We next determine the shear strain ε_xy that gives BeS (zinc blende) a band gap of 3.05 eV, within 0.01 eV, through a series of PBE calculations in the unnamed code. Runs are available at 0, +0.29, +0.86, +1.14, +1.43, +1.71 and +2 % and at no other settings.

A first run at 0 % returns 3.15 eV. Because the first run was already at a limit of the range and came out too high, the remaining choices all fall on one side. +1.14 % was next in line and produced 3.04 eV. This meets the target of 3.05 eV within the tolerance, which concludes the search. By interpolation between the runs, the setting for exactly 3.05 eV is about +1.036 %.